The task is set for CaZn2Sb2 (P-3m1). At which biaxial strain in the (0001) plane does its in-plane stress come to 0.948 GPa, within 0.200 GPa? Calculations with PBEsol in the unnamed code are used to answer this. The runs are limited to -2, -1, +1 and +2 %.

At −2 %, a first value of −2.334 GPa is obtained. +1 % is chosen next. The reason is that the current value is too low and more stretching needs more tensile stress. The run at +1 % gives 1.026 GPa.

The result is close enough to 0.948 GPa, and the search is complete. Interpolated between runs, the exact value 0.948 GPa would lie at about +0.93 %.